The question is which of 13 crystals that contain molybdenum has a density of states near the Fermi level of 0.533 states/eV per atom, to within 0.020 states/eV per atom. The density of states near the Fermi level is calculated for one candidate at a time with VASP at the r2SCAN level. All structures had been relaxed beforehand at the PBEsol level.

The mean atomic mass is already known for every candidate and is listed in the following table.

| candidate | structure | mean atomic mass (u) |
|---|---|---|
| LiMoO2 | R-3m | 34 |
| ZrTiMo2C4 | C2/m | 47 |
| Li2IrMoO6 | R3 | 40 |
| TiNbVMoSi4 | Pmm2 | 50 |
| Ca2TiMoO6 | P4/mmm | 32 |
| RuMo | WC type | 99 |
| NbMoN2 | P-3m1 | 54 |
| Hf2Mo2N3 | R3m | 84 |
| WMo | P2/m | 140 |
| W2Mo | Fmmm | 155 |
| Hf2Mo2CN | Cmmm | 96 |
| Ta2MoN3 | P-6m2 | 83 |
| Cr2Mo5 | Fmmm | 83 |

Earlier results for crystals that contain molybdenum show that those with a higher mean atomic mass mostly have a higher density of states near the Fermi level, and this guides the choice of candidate.

1. We begin with LiMoO2, which gives 0.240 states/eV per atom.
2. As the result falls short of the target, the next candidate should have a higher mean atomic mass. RuMo, with 99 u, yields 0.846 states/eV per atom.
3. The two most recent results, taken as lying on a straight line, indicate a mean atomic mass of approximately 65 u. NbMoN2, with 54 u, is closest to this and yields 0.374 states/eV per atom.
4. To raise the result, a candidate with a higher mean atomic mass is needed, and Hf2Mo2CN (96 u) is calculated next, giving 0.566 states/eV per atom.
5. Joining the last two results by a straight line suggests a mean atomic mass near 89 u. Among those left, Hf2Mo2N3 (84 u) is the nearest and gives 0.546 states/eV per atom.

This is the crystal that was sought, and the search ends after five runs.